Among 11 films with (010) faces that contain nitrogen, one with a band gap of 1.07 eV, within 0.08 eV, is sought. Calculations use r2SCAN in VASP, one candidate per run. Earlier calculations provide the following mean nearest-neighbour distances for the candidates.

| candidate | crystal structure | film | mean nearest-neighbour distance (Å) |
|---|---|---|---|
| InAlN2(010) | Pna2_1 | 10.0 Å | 1.915 |
| HfTi4N5(010) | Immm | 8.6 Å | 2.080 |
| ZrNb2CN2(010) | Immm | 4.5 Å | 2.158 |
| AlB3P2N2(010) | Cm | 7.6 Å | 1.673 |
| MgSiN2(010) | Pna2_1 | 16.2 Å | 1.800 |
| GeSnN2(010) | Ima2 | 11.5 Å | 1.921 |
| Ti2N2O(010) | Cc | 10.2 Å | 1.882 |
| Sc3In2N5(010) | Immm | 9.1 Å | 2.235 |
| Ta2MoCN2(010) | Amm2 | 18.2 Å | 2.047 |
| CaLiN(010) | Pnma | 7.3 Å | 2.065 |
| Hf4NbC3N2(010) | Imm2 | 9.0 Å | 2.182 |

Among films with (010) faces that contain nitrogen, a larger mean nearest-neighbour distance has mostly gone with a smaller band gap in earlier results. The search uses this to choose candidates.

Candidate one, MgSiN2(010), yields 3.59 eV. The result is above target. Next is Hf4NbC3N2(010), with a larger mean nearest-neighbour distance of 2.182 Å, giving 0.00 eV. The last two results, joined by a straight line, point to a mean nearest-neighbour distance of about 2.068 Å. Next is CaLiN(010) (2.065 Å): 1.02 eV. The result lies within the tolerance, so the search stops at this crystal.